The exercise asked at which strain along [001] under uniaxial stress the density of GaTlTe2 (I4/mcm) reached 7.550 g/cm³, within 0.006 g/cm³. Calculations with PBEsol in VASP 6.6.1 were used to answer it. Only -4.5, -3, -1.5 and 0 % were open to calculation, so the answer had to be chosen from among these values.

We began at 0 % and obtained 7.457 g/cm³. The result so far was too low. Since stretching a crystal usually lowers its density, the next run used −3 %, which gave 7.547 g/cm³. The result was close enough to 7.550 g/cm³, within the tolerance, and the search stopped here.